This section determines the biaxial strain in the (001) plane at which the density of SrRuO3 (I4/mcm) reaches 6.325 g/cm³, within 0.020 g/cm³. The question is answered by calculations with r2SCAN in VASP. For this purpose, computations are limited to the values -3, -1.5, 0, +1.5 and +3 %.

At 0 %, the first run produces a value of 6.449 g/cm³. It is known that stretching a crystal usually lowers its density. As the value at this stage is too high, the search proceeds to +1.5 %, which gives 6.329 g/cm³. This value lies within the tolerance, and the search concludes.